Which share of O replaced by N gives HfWO5 (Pm) a lattice parameter b of 3.812 Å, to within 0.001 Å? This is determined by calculations with PBEsol in VASP 6.6.1. Runs are possible at 0, 5, 10 and 20 % only.

The first run, at 5 %, gives 3.796 Å.

This is below the target. One run does not show which way to go, so a second run is made at 20 %. It gives 3.812 Å. That meets the target of 3.812 Å. Search complete.